The aim was to find the share of S replaced by Se at which the lattice parameter c of MgHgS2 (P-4m2) reached 5.768 Å, within 0.010 Å. This was answered with PBEsol+D3(BJ) calculations in SIESTA. No runs were possible between or beyond the listed settings, which were 0, 25, 75 and 100 %.

The search began at 25 %, which gave 5.627 Å.

The value was too low. With only one run, the direction was unknown, so a second run followed at 0 %, giving 5.572 Å.

A linear estimate from the last two runs put the target at about 89 %. The run was made at 100 %, the nearest available, and gave 5.853 Å.

A straight line through the last two runs reached the target at about 70 %. The nearest setting available, 75 %, gave 5.771 Å.

The value lay within the tolerance, which ended the search.